The aim of this search is to find the shear strain between [110] and [001] at which the Fermi velocity of CoSi2 (fluorite) reaches 7.125 ×10⁵ m/s, within 0.020 ×10⁵ m/s. Each run is a PBE calculation in VASP. Only the settings 0, +2.25, +4.5 and +6.75 % can be computed.

The first run, at 0 %, gives 7.389 ×10⁵ m/s. Because the first run was made at an extreme setting and came out too high, every remaining choice lies on one side of it. The workflow therefore moves to +4.5 %, and this run returns 7.124 ×10⁵ m/s.

At +4.5 % the value is 7.124 ×10⁵ m/s, which is within the tolerance. The search is complete after two runs. An interpolation between the runs puts the point of exactly 7.125 ×10⁵ m/s at about +4.48 %.